The aim here is to find which of 11 films that contain lanthanum has a density of states near the Fermi level of 0.78 states/eV per atom within 0.04 states/eV per atom, calculating the density of states near the Fermi level with PBEsol in SIESTA 5.4.2 for one candidate at a time.

Known from earlier work, the mean nearest-neighbour distance of each candidate appears in the table below.

| candidate | crystal structure | film | mean nearest-neighbour distance (Å) |
|---|---|---|---|
| Li2La3Ga4(10-11) | – | 9 Å, Li at the surface | 2.7685 |
| La3ZrSi4(001) | – | 12 Å, Zr at the surface | 2.7522 |
| LiLaBi2(100) | P4/nmm | 9.1 Å | 2.9621 |
| LaYS2(001) | – | 11 Å, La at the surface | 2.7376 |
| LaMgTi2(111) | – | 9 Å, Ti at the surface | 2.9516 |
| LaMgPt2(111) | – | 9 Å, Pt at the surface | 2.7673 |
| LaAu2(110) | – | 8 Å, Au at the surface | 2.8550 |
| LaFe2BiP(101) | – | 7 Å, Bi at the surface | 2.4316 |
| LaMg2ScGa2(110) | – | 9 Å, La at the surface | 2.7408 |
| Ca3La2(110) | – | 10 Å, La at the surface | 3.7309 |
| LaMg3(110) | Fm-3m | 5.3 Å | 3.2089 |

Earlier results for films that contain lanthanum show that those with a larger mean nearest-neighbour distance mostly have a higher density of states near the Fermi level, and this guided the choice of candidates.

The first calculation, for LaMgTi2(111), gives a density of states near the Fermi level of 1.34 states/eV per atom. The value is too high, which points to a crystal with a smaller mean nearest-neighbour distance, and LaYS2(001), whose mean nearest-neighbour distance is 2.7376 Å, yields 0.46 states/eV per atom. A straight line through the last two results puts the target at a mean nearest-neighbour distance of about 2.8154 Å. Of the candidates left, LaAu2(110) comes nearest, at 2.8550 Å, and it gives 0.74 states/eV per atom. This is the crystal that was sought, and the search ends here.